The search ran over 11 crystals of space group Fm-3m that contain oxygen, looking for a volume per atom of 14.25 Å³ within 0.09 Å³. Candidates were calculated one after another with LAK in VASP 6.6.1.

This was the mean atomic mass we already knew for each candidate:

```
candidate  mean atomic mass (u)
Sr2AlSbO6                  42.0
MgGe2TeO6                  39.3
Sr2TiSnO6                  43.8
Sr2TiBiO6                  52.8
Ca2ZrHfO6                  44.6
Sr2ZrTiO6                  41.0
Sr2HfPbO6                  65.7
Na2TaNbO6                  41.6
Ca2ZrTiO6                  31.5
Sr2HfFeO6                  50.6
MgPb2TeO6                  66.2
```

We relied on a trend from earlier results for crystals of space group Fm-3m that contain oxygen: a higher mean atomic mass mostly came with a larger volume per atom.

We picked Na2TaNbO6 to start with, and it came out at 12.48 Å³. To bring the value up, the next pick had a higher mean atomic mass. It was Sr2HfPbO6, whose mean atomic mass was 65.7 u, and the result was 14.77 Å³. The value was too high. Next came Sr2HfFeO6, a crystal with a lower mean atomic mass (50.6 u), and it gave 12.35 Å³. It was too low, so we went for a crystal with a higher mean atomic mass. That was Sr2TiBiO6, at 52.8 u, and it came out at 14.30 Å³. That matched the target of 14.25 Å³, and the search ended after four runs.